**Selecting among crystals of space group P-6m2 that contain hafnium by bulk modulus**

We look for a crystal with a bulk modulus of 76 GPa, within 10 GPa, among 14 crystals of space group P-6m2 that contain hafnium. Candidates are calculated one at a time with MACE-MPA-0, using MACE. From earlier calculations, the formation energy is already known for each candidate. The values are as follows.

| candidate | formation energy (eV/atom) |
|---|---|
| HfTiCN | -1.238 |
| Lu3YZr4Hf8 | 0.064 |
| ZrHf5N6 | -1.770 |
| Hf6AlSiC4 | -0.869 |
| HfVNi6 | -0.343 |
| HfTa6SiC4 | -0.521 |
| HfMo2N3 | -0.662 |
| ZrHfCN | -1.267 |
| LuY3Zr4Hf8 | 0.081 |
| HfNb5N6 | -1.220 |
| Zr2HfTaN4 | -1.577 |
| HfTaNi6 | -0.442 |
| Hf4BiAsP2 | -1.000 |
| HfTi5N6 | -1.720 |

The selection is guided by a trend seen in earlier results for crystals of space group P-6m2 that contain hafnium: a higher formation energy mostly comes with a lower bulk modulus.

First, HfTa6SiC4 is calculated, giving 262 GPa.

This is too high, so the next candidate has a higher formation energy: Lu3YZr4Hf8, whose formation energy is 0.064 eV/atom. It gives 78 GPa.

The result lies within the tolerance, which makes this the crystal the search set out to find.